**Finding the right strain along [0001] under uniaxial stress for a chosen minimum direct gap in GaAlSb2 (R3m)**

At which strain along [0001] under uniaxial stress does the minimum direct gap of GaAlSb2 (R3m) reach 0.248 eV, within 0.010 eV? Calculations with SCAN in GPAW can answer this. These calculations start from structures that were already relaxed with PBEsol. Runs were possible at a fixed set of settings only. These were -2.25, -1.5, -0.75 and 0 %.

The search begins at 0 %, with a result of 0.389 eV. A value that is too high at an end of the range leaves just one direction to go. So the search moves to -1.5 %. This run gives 0.247 eV. This is close enough to the target of 0.248 eV. The search stops after two runs.